The aim was to find the strain along [010] under uniaxial stress for which the band gap of Ge3SnSe4 (Pm) equals 0.45 eV to within 0.01 eV. To this end, LDA calculations were run with GPAW. The calculations were based on structures relaxed in advance with rev-vdW-DF2. Only the settings -3.6, -2.4, -1.2 and 0 % can be used for the runs.

Initially, 0 % was used, and 0.53 eV was obtained. A value above the target was obtained in the first run, which used a setting at one end of the range. The search is therefore continued on the one remaining side, with -2.4 %. The result is 0.45 eV. This lies within the tolerance, and the search is ended.